Using VASP and r2SCAN+D3(BJ), the band gap of 11 crystals that contain germanium is calculated one candidate at a time until a value of 1.44 eV within 0.08 eV is found. For each candidate, the formation energy has been obtained in earlier calculations. The values are as follows.

| candidate | structure | formation energy (eV/atom) |
|---|---|---|
| GeSnBi4Se8 | Cm | −0.38 |
| Si2GeC | P3m1 | 0.33 |
| SiGeS4 | I4_1/a | −0.61 |
| Ge2Sn2TeSe4S3 | P3m1 | −0.26 |
| Ge2PbC3 | P3m1 | 0.91 |
| Ge2CO2 | I-4m2 | −0.81 |
| GaInGe2Te6 | P312 | −0.21 |
| GeSnSe2S2 | Pm | −0.35 |
| GeTeSe | P3m1 | −0.01 |
| Ge7C | Amm2 | 0.33 |
| MgGeO3 | R-3 | −2.45 |

A trend is known from earlier results for crystals that contain germanium: a higher formation energy mostly goes with a smaller band gap. It is applied here to guide the choice. Calculation of the first candidate, Ge7C, yields 0.00 eV. As the last value lies below the target, SiGeS4, with a lower formation energy of −0.61 eV/atom, follows. It yields 1.47 eV. This result is close enough to 1.44 eV, and the crystal is taken as the one sought. In total, two runs were made.